The runs below search for the share of P replaced by Sb that gives AlP (zinc blende) a mean nearest-neighbour distance of 2.44 Å, allowing 0.02 Å either way. They were done with PET-OMat-S in UPET 0.3.1. The data set contains runs for 0, 25, 50, 75 and 100 %, and for no other settings.

Starting at 50 %, the calculation gives 2.49 Å.

Too high so far. A second point is needed to find the direction, and the run at 0 % gives 2.39 Å.

Following a straight line through the two most recent runs, the target would be met at roughly 25 %. At 25 %, the nearest setting, the result is 2.44 Å.

Since this falls within the tolerance, the search is complete.